# Screening films that contain selenium for a target ionisation energy

Goal: find one of 13 films that contain selenium with an ionisation energy of 4.94 eV, within 0.07 eV. Candidates are calculated one by one with r2SCAN in VASP.

Earlier calculations give the mean nearest-neighbour distance of every candidate. The values are listed below.

```
candidate          crystal structure    film  mean nearest-neighbour distance (Å)
MgCdSe2(11-20)                  R-3m   3.9 Å                                2.533
Pb2SeS(11-20)                   R-3m   4.3 Å                                2.742
ZnCd2TeSe2(11-20)               P3m1   4.4 Å                                2.517
BaSe(001)                  rock salt  16.7 Å                                3.278
ZnCu2GeSe2S2(110)             Pmn2_1  10.0 Å                                2.277
KSeCN(010)                      Pbcm  13.4 Å                                1.760
HgSe(110)                zinc blende  10.9 Å                                2.632
Zn3Se2S(100)                  Cmc2_1  17.6 Å                                2.362
CdPbSeS(11-20)                  P3m1   6.1 Å                                2.610
SnSe(001)                  rock salt   9.0 Å                                2.898
Cd2TeSe(100)                  Pmn2_1   4.4 Å                                2.633
Cd5TeSe2S2(100)                I-4m2   4.3 Å                                2.548
MgZn2Se3(11-20)                 P3m1   4.1 Å                                2.388
```

For films that contain selenium, earlier results link the two properties. Those with a larger mean nearest-neighbour distance mostly have a lower ionisation energy. The next candidate is chosen on this basis.

We start with SnSe(001). It gives 4.17 eV.

This is too low. So a crystal with a smaller mean nearest-neighbour distance is next: ZnCd2TeSe2(11-20), with 2.517 Å. It gives 5.87 eV.

A straight line through the last two results points to a mean nearest-neighbour distance of about 2.725 Å. So Pb2SeS(11-20), with 2.742 Å, is next. This gives 4.96 eV.

This crystal is the match. The search took three runs.